Using PBE in VASP, the mean nearest-neighbour distance is calculated for one candidate after another, in order to find which of 11 crystals that contain indium reaches 2.332 Å within 0.030 Å. Already known for all candidates is the mean atomic mass, listed in the table below.

```
candidate           mean atomic mass (u)
In3Pd3Sn2 (R3m)                      113
CaZrIn10Rh2 (Pmmm)                   106
Al2InBi2As (Cm)                      110
YIn2N3 (Immm)                         60
Al2InBP4 (P3m1)                       38
YScIn2N4 (C2/m)                       52
Sc5InN6 (Cmmm)                        35
La2In3Sn2Pb (Pmmm)                   133
In4AgPt (P4/mmm)                     127
Ga2In2SiO8 (C2/m)                     40
In2TeS2 (I4/mmm)                      84
```

Earlier results for crystals that contain indium show that those with a higher mean atomic mass mostly have a larger mean nearest-neighbour distance. This guides the choice of candidates. For Al2InBP4, the first candidate, the calculation gives 2.266 Å. As the value falls short of the target, the next candidate should have a higher mean atomic mass. This is Ga2In2SiO8, at 40 u, which gives 1.868 Å. The rule of thumb fails for Ga2In2SiO8, whose result moved away from the target. The mean atomic mass is thus not decisive on its own, and further candidates are calculated. To raise the result, the search moves to a higher mean atomic mass: In2TeS2, with 84 u, gives 2.855 Å. The last two results suggest, by a linear estimate, a mean atomic mass of about 61 u. YIn2N3 is closest among those left, at 60 u. It yields 2.352 Å. This lies within the tolerance, and the crystal is accordingly the one sought.